At which biaxial strain in the (110) plane does the mean nearest-neighbour distance of Cu2HgGeS4 (I-42m) come to 2.3014 Å, within a tolerance of 0.0009 Å? This is established through calculations with r2SCAN+SOC using the unnamed plane-wave code. Only the settings -1, -0.5, 0, +0.5 and +1 % are accessible to calculation.

The starting point is 0 %, which gives 2.3033 Å. It is known that stretching a crystal usually moves its atoms apart. As the value at this stage is too high, the search proceeds to -1 %, which gives 2.2943 Å. Since the runs at -1 % and 0 % enclose the target, a setting between them, -0.5 %, is chosen next. It yields 2.2987 Å. Although the results for the adjacent settings -0.5 % and 0 % enclose the target of 2.3014 Å, both lie outside the tolerance. Of the two, 0 % gives the closer value, 2.3033 Å. On a linear interpolation the target would be reached at about -0.21 %.